At which biaxial strain in the plane normal to [001] does the volume per atom of Ti2InB2 (P-6m2) come to 13.34 Å³, within 0.02 Å³? The question was answered with PBE calculations carried out in the unnamed code. Runs are available at -2.73, -2.47, 0, +1.35, +1.63 and +1.81 % and at no other settings, which means the setting in question can only be one of these.

A first calculation at 0 % yields 13.06 Å³.
It is known that stretching a crystal usually gives it more volume. With the current value too low, this pointed the search toward +1.81 %, and the run there gave 13.43 Å³.
A straight line through the last two runs reaches the target at about +1.37 %, so the nearest available setting, +1.35 %, is taken next and gives 13.34 Å³.
This lies within the tolerance, so the search ends here after three runs.